**Finding the pressure that gives LiYS2O8 (Amm2) a set volume per atom**

Goal: a volume per atom of 10.2 Å³ ± 0.1 Å³ for LiYS2O8 (Amm2), by varying the pressure. Calculations: LDA, VASP 6.6.1. Runs are possible only at 0, 5, 10 and 15 GPa.

First, at 15 GPa, the result is 9.8 Å³.

Pressure lowers the volume per atom. With the value too low, the search moves to 10 GPa, which gives 10.2 Å³. This matches 10.2 Å³ within the tolerance. The search ends after two runs.